We seek, among 16 crystals of three elements, a crystal whose elastic constant C13 equals 77.6 GPa to within 7.0 GPa. Each candidate is computed in turn with PET-OMat-S in UPET.

From earlier calculations, the volume per atom of every candidate is already known and is given in the following table.

| candidate | volume per atom (Å³) |
|---|---|
| Cd4HgTe5 (I-4) | 36.499 |
| In2CN (R-3m) | 13.567 |
| CsNaAu2 (P4/mmm) | 31.109 |
| MnNi6Pt5 (P4/mmm) | 13.123 |
| Y2GaAg (P4/mmm) | 23.551 |
| ZrHfN2 (P4/mmm) | 11.888 |
| Hf2Ta3N5 (R-3m) | 11.114 |
| Ti3CN (R-3) | 11.645 |
| SrPtSn3 (I4mm) | 27.076 |
| Al2GaAs3 (P3m1) | 23.632 |
| NbWSi2 (R-3m) | 16.477 |
| ZrTi2N3 (I4/mmm) | 10.607 |
| Zr4VN5 (R-3m) | 11.501 |
| Cd5Te4Se (R3m) | 35.023 |
| Na4HgSb2 (R-3m) | 34.574 |
| AlNi6Pt (P4/mmm) | 11.678 |

Within crystals of three elements, previous results link a larger volume per atom mostly to a lower elastic constant C13. The next candidate is chosen with this in mind.

1. First in line is Cd4HgTe5, with an elastic constant C13 of 28.9 GPa.
2. Since the value is too low, CsNaAu2 is tried next, having a smaller volume per atom of 31.109 Å³. It yields 7.2 GPa.
3. With CsNaAu2, the rule of thumb based on volume per atom fails, and the result moves away from the target. The search continues. Next is Y2GaAg, whose volume per atom of 23.551 Å³ is smaller. Its result is 56.2 GPa.
4. A smaller volume per atom is needed, and In2CN (13.567 Å³) is calculated next, returning 77.4 GPa.

Matching the target of 77.6 GPa, this crystal is the one sought, found after four runs.